Sought is the one among 11 crystals of space group P-6m2 that contain germanium whose bulk modulus equals 40.43 GPa within 6.00 GPa. Each candidate is calculated in turn with MACE-MPA-0 using MACE 0.3.16. From earlier calculations, the mean nearest-neighbour distance of every candidate is already known, as listed below.

```
candidate     mean nearest-neighbour distance (Å)
GdGaGe                                      2.690
BaCaZn2Ge2                                  2.806
Cr3Co3Ge2                                   2.406
NdGaGe                                      2.722
YMn6SiGe2Sn3                                2.641
Ni2Ir2SiGe                                  2.427
Ni2Pt2SiGe                                  2.466
In2CuGeO6                                   1.972
Co4GeSn                                     2.415
VPd4Ge                                      2.584
BaSrZn2Ge2                                  2.856
```

Among crystals of space group P-6m2 that contain germanium, a larger mean nearest-neighbour distance has mostly gone with a lower bulk modulus in earlier results, and the search uses this as a guide.

1. A first calculation, for In2CuGeO6, yields a bulk modulus of 147.44 GPa.
2. Since the result is too high, the next candidate has a larger mean nearest-neighbour distance. Cr3Co3Ge2, with 2.406 Å, gives 171.09 GPa.
3. With Cr3Co3Ge2, the result moved away from the target, so factors other than the mean nearest-neighbour distance play a part. The search goes on. With the value above the target, BaSrZn2Ge2 is tried next for its larger mean nearest-neighbour distance of 2.856 Å. The result is 42.98 GPa.

With this crystal found, the search is complete after three runs.